Adjusting the biaxial strain in the (0001) plane to set the density of MgWN2 (P6_3/mmc)

For MgWN2 (P6_3/mmc), the goal is a density of 9.833 g/cm³ within 0.020 g/cm³, and PBEsol calculations in Quantum ESPRESSO are used to find the biaxial strain in the (0001) plane that achieves it. Because the runs could be performed only at -1, 0, +1 and +2 %, the search for the wanted value is restricted to these settings.

A first calculation at 0 % gives 10.173 g/cm³. The value so far was too high. Because stretching a crystal usually lowers its density, the next run used +1 %, which gave 10.008 g/cm³.

A straight line through the last two runs reaches the target at about +2.1 %. The nearest available setting is +2 %, which gives 9.845 g/cm³. The value is therefore acceptable, and the search concludes after three runs in total.